Here we search for the pressure that gives TiH2 (fluorite) a mean nearest-neighbour distance of 1.9008 Å, within 0.0010 Å, using r2SCAN in VASP. The choice is limited to 0, 1.5, 3, 4.5 and 6 GPa, the only settings at which runs can be made.

The first run, at 0 GPa, gives 1.9094 Å. The current value is too high. Since pressure usually brings the atoms closer together, we choose 1.5 GPa, and the result is 1.9030 Å. That step went the right way but not far enough, so we go on to 3 GPa. It gives 1.8970 Å. The target 1.9008 Å falls between the results of the neighbouring settings 1.5 GPa and 3 GPa. Both are outside the tolerance, so no setting succeeds. The nearest is 1.5 GPa with 1.9030 Å, and a line through both results crosses the target at roughly 2.0 GPa.